This section determines the thickness of a film with (0001) faces that brings the work function of VSi2 (P6_422) to 4.072 eV, to within 0.003 eV, using PBEsol as implemented in SIESTA. Before these calculations, the structures had been relaxed with PBE. Calculations are available only at the settings 4.2, 6.4, 8.5 and 10.6 Å.

The initial run is made at 10.6 Å and gives 4.059 eV. The result of the first run, made at an end of the range, is too low. Only settings on one side are left, and 6.4 Å comes next, giving 4.079 eV.

The target lies between the results at 6.4 Å and 10.6 Å, so the next run is made at 8.5 Å, between the two. It gives 4.072 eV. This is close enough to the target of 4.072 eV, and the search stops.